Which of 11 crystals that contain barium has an elastic constant C33 of 132 GPa, within 4 GPa? To answer this, candidates are calculated one after another using PBE in SIESTA. The candidates and their mean nearest-neighbour distance, as obtained in earlier calculations, are tabulated below.

```
candidate  structure  mean nearest-neighbour distance (Å)
BaSnS2          R-3m                               3.0651
BaCd2As2       P-3m1                               2.8836
Ba2Ag2SeC      P-6m2                               2.7817
BaHgSe2         R-3m                               2.6967
Ba2ZrSnO6     P4/mmm                               2.2776
BaHgS2          R-3m                               2.5592
BaCd2Sb2       P-3m1                               3.0388
Ba4Sr           I4/m                               4.1521
BaHgO2          R-3m                               2.1727
BaInAs          P3m1                               3.0254
BaCd2P2        P-3m1                               2.7982
```

The choice is guided by earlier results for crystals that contain barium, in which a larger mean nearest-neighbour distance usually accompanies a lower elastic constant C33. BaHgSe2 is taken first, and its elastic constant C33 is 58 GPa. With the value below the target, a candidate with a smaller mean nearest-neighbour distance is needed, and BaHgO2 (2.1727 Å) gives 133 GPa. This is the crystal that was sought, and the search ends here.